Searching among crystals that contain nickel for a given density

Our task is to find, among 11 crystals that contain nickel, a crystal whose density is 10.85 g/cm³, within 0.20 g/cm³. Each candidate is calculated in turn with SCAN, using GPAW. The following table gives the mean atomic mass of all candidates, known before the search begins.

```
candidate     structure  mean atomic mass (u)
CoNiSiGe           Pmm2                  54.6
LiGa2Ni         Heusler                  51.3
LiNiO2             R-3m                  24.4
ScInNi2         Heusler                  69.3
NiHg          CsCl type                 129.6
InNi          CsCl type                  86.8
TiNiSn     half-Heusler                  75.1
NiSi2          fluorite                  38.3
ZnNi3C            Pm-3m                  50.7
Al2NiCu            P3m1                  44.1
NiMo3        Cu3Au type                  86.6
```

A useful guide comes from earlier results for crystals that contain nickel. Those with a higher mean atomic mass mostly have a higher density, so we pick candidates with this in mind.

1. Our first candidate, Al2NiCu, has a density of 5.60 g/cm³.
2. We fall short of the target, so the next candidate is InNi, with a higher mean atomic mass of 86.8 u. Its result is 9.69 g/cm³.
3. This is too low, so we turn to a crystal with a higher mean atomic mass: NiHg, whose mean atomic mass is 129.6 u. It gives 14.45 g/cm³.

With three runs completed, the search has found nothing, and it is worth seeing why it stops. The rule guiding the search, applied to the results so far, calls for a mean atomic mass between 86.8 u and 129.6 u when aiming at 10.85 g/cm³. No untried candidate falls between those values. The closest we came was 9.69 g/cm³, for InNi.